The question is which of 14 crystals that contain tantalum has a formation energy of −0.32 eV/atom, within 0.05 eV/atom. The formation energy is calculated with PBE+D3(BJ) in GPAW, one candidate at a time.

For each candidate, the mean nearest-neighbour distance is known from earlier work. The table lists them.

```
candidate          mean nearest-neighbour distance (Å)
ZrHfTaSe6 (Cm)                                   2.628
TiTaSe2S2 (P3m1)                                 2.489
TaInCl8 (P2)                                     2.345
TaMoTe2Se2 (P3m1)                                2.626
TaNb3S8 (P3m1)                                   2.464
TaWSe2S2 (P3m1)                                  2.480
TaSnSe4 (P2/m)                                   2.620
TaNbPt2Se7S (Pm)                                 2.502
YTaBr4Cl4 (P2)                                   2.469
TaPbPCl (P3m1)                                   2.539
TaAlSe4 (P-6m2)                                  2.575
TaVWMoO11 (R3m)                                  1.782
TaSbP2Cl2 (P-6m2)                                2.673
TaBiCl8 (P2)                                     2.397
```

Among crystals that contain tantalum, a larger mean nearest-neighbour distance has mostly gone together with a higher formation energy in earlier results, and we can use that to pick candidates.

1. First up is TaPbPCl, with a formation energy of −0.61 eV/atom.
2. We are below the target, so I chose TaSbP2Cl2, which has a larger mean nearest-neighbour distance (2.673 Å). The calculation gives −0.31 eV/atom.

So this crystal is the one, found after two runs.